# The mean nearest-neighbour distance of crystals that contain copper and the search for a target value

For a set of 14 crystals that contain copper, the task is to find one with a mean nearest-neighbour distance of 2.79 Å, within 0.04 Å. Candidates are calculated one by one with PBE in SIESTA. Below, the table lists the mean atomic mass of each candidate, which is already known.

```
candidate	structure	mean atomic mass (u)
Cu5Mo	R-3c	68.9
CuAu3I4	R-3m	145.3
InCu3	Cu3Au type	76.4
CuPd5As2P2	Fmm2	80.7
In3Ni2Cu2Sn	Pmm2	88.5
TaCu5	R-3c	83.1
Al2CdCu	P-3m1	57.5
LiCuPb	P6_3/mmc	92.6
Cu2AgRu	P3m1	84.0
CuIrWMo	Pmm2	133.9
AlCo2CuO4	C2/m	34.0
FeCu2H6	Fm-3m	21.0
Mg4CuBi2Sb3	Pm	94.4
CoCu3	R-3m	62.4
```

Among crystals that contain copper, a higher mean atomic mass has mostly come with a larger mean nearest-neighbour distance in earlier results. The search used this to decide which candidate to try.

1. TaCu5 is calculated first, with a result of 2.58 Å.
2. Too low, so a crystal with a higher mean atomic mass is tried: Mg4CuBi2Sb3, at 94.4 u, which gives 2.82 Å.

The search stopped here, since this crystal gives the required value within the tolerance.